The aim was to find which of 11 crystals of three elements had a density of 5.37 g/cm³, within 0.10 g/cm³. The density was calculated for one candidate at a time with MACE-MPA-0 in MACE 0.3.16. Each candidate's mean atomic mass was available in advance and is tabulated here.

```
candidate	structure	mean atomic mass (u)
LiAsO3	R-3	26
NbMoN	P3m1	68
Sr3Ru2O7	I4/mmm	48
Ni2AuIr	Pmmm	127
YCrO3	R-3c	38
ZnGe3O4	Cmmm	43
MgRh6P4	P-6m2	70
AlInSe3	R32	76
Ge5Sn2Pb3	I-4m2	122
SrZrO3	Cmcm	45
ZnIrAs2	R3m	102
```

Among crystals of three elements, a higher mean atomic mass had mostly gone with a higher density in earlier results. The search used this as a guide, within crystals of three elements only. The search began with ZnGe3O4, which gave 5.60 g/cm³. The result lay above the target. The next candidate, YCrO3, had a lower mean atomic mass (38 u) and gave 5.46 g/cm³. With this result inside the tolerance, the crystal was identified and no further candidates were examined. The search used two runs.